The aim is to find which of 10 crystals that contain zinc has a volume per atom of 13.992 Å³, within 0.400 Å³. The volume per atom is calculated for one candidate at a time with PET-OMat-S in UPET. The mean atomic mass of each candidate is already known and is listed below.

\begin{tabular}{lrr}
\hline
candidate & structure & mean atomic mass (u) \\
\hline
V2Zn5Pt & C222 & 77.98 \\
ZnCd2Se3 & I2\_12\_12\_1 & 87.85 \\
MgZnCd2Te4 & P222\_1 & 103.11 \\
Zn2CdO3 & Cm & 48.53 \\
CsLiZnF4 & P4/mmm & 40.17 \\
ZnAl4Cu & I422 & 39.48 \\
Zn4CdSe3S2 & R3m & 67.50 \\
SrZn2N2 & P-3m1 & 49.28 \\
Zn3CdHg2O6 & Cm & 67.14 \\
Pr2TiZnO6 & Fm-3m & 49.11 \\
\hline
\end{tabular}

Earlier results for crystals that contain zinc show that those with a higher mean atomic mass mostly have a larger volume per atom. This was used to guide the choice.

1. The first calculation is for Zn3CdHg2O6 and gives 14.887 Å³.
2. Since the value is too high, the next candidate should have a lower mean atomic mass. SrZn2N2 (49.28 u) is chosen and gives 13.856 Å³.

The search ends here, as this crystal fits the target. In total, two runs were made.